At which biaxial strain in the (110) plane does the density of Zr2SiGeO8 (I-4m2) reach 4.940 g/cm³, within 0.008 g/cm³? Calculations with r2SCAN in the unnamed plane-wave code answer this. Runs can only be done at -1, 0, +1 and +2 %. Nothing in between is available.

The first run, at 0 %, gives 5.003 g/cm³. The value so far is too high. Since stretching a crystal usually lowers its density, the next run moves to +1 %, which gives 4.965 g/cm³. Joining the last two results by a straight line gives about +1.7 % for the target. At +2 %, the nearest setting, the result is 4.927 g/cm³. Between the neighbouring settings +1 % and +2 % the result passes 4.940 g/cm³, yet neither lands within the tolerance. +2 % is nearer, at 4.927 g/cm³. By straight-line interpolation, the target would be reached at about +1.7 %.

Each run described in this section is given in the table, ordered by when it was made.

| strain (%) | density (g/cm³) |
|---|---|
| 0 | 5.003 |
| 1 | 4.965 |
| 2 | 4.927 |